The aim was to find the biaxial strain in the (0001) plane for which SiC (R3m) has a maximum zone-centre phonon frequency without LO shift of 950.5 cm⁻¹, to a tolerance of 1.0 cm⁻¹. Calculations were carried out with r2SCAN in the unnamed plane-wave code. Runs are available at -1, -0.5, 0, +0.5 and +1 % and at no other settings.

The search started at 0 %, where the value obtained was 945.3 cm⁻¹. With the value too low and only one run available, the direction was uncertain, so a second calculation was carried out at +1 %. It gave 935.7 cm⁻¹.

A linear estimate based on the last two runs places the target near -0.54 %. We therefore calculated at -0.5 %, the closest available setting, and obtained 950.5 cm⁻¹. The result is within the tolerance, and no further runs were needed. In total the search took three runs.